For Cd6TeSe2S3 (Cm), which biaxial strain in the (001) plane brings the mean nearest-neighbour distance to 2.636 Å, within 0.001 Å? We calculate it with MACE-MPA-0, using MACE 0.3.16. The settings we can actually compute are -1, -0.5, 0, +0.5 and +1 %, and no others.

Starting from +1 %, we obtain 2.639 Å.

We are too high at the moment. We know that stretching a crystal usually moves its atoms apart. That points to +0.5 %, which gives 2.636 Å. That lands within the tolerance around the target 2.636 Å, and we stop.